# Finding the right strain along [11-20] under uniaxial stress for a chosen electronic permittivity in ZnGeO3 (R3c)

We look for the strain along [11-20] under uniaxial stress that gives ZnGeO3 (R3c) an electronic permittivity of 4.271, within 0.004. Each run is an r2SCAN+D3(BJ) calculation in the unnamed plane-wave code. Before these calculations, the structures had been relaxed with r2SCAN. Runs were possible at a fixed set of settings only. These were -2, -1, 0, +1 and +2 %.

At 0 %, the calculation gives 4.293. The result is above the target. We need a second point to learn the direction. At +1 %, we get 4.315. A straight line through the last two runs hits the target at about -1.0 %. The nearest available setting is -1 %. It gives 4.274. That meets the target of 4.271, so the search is over.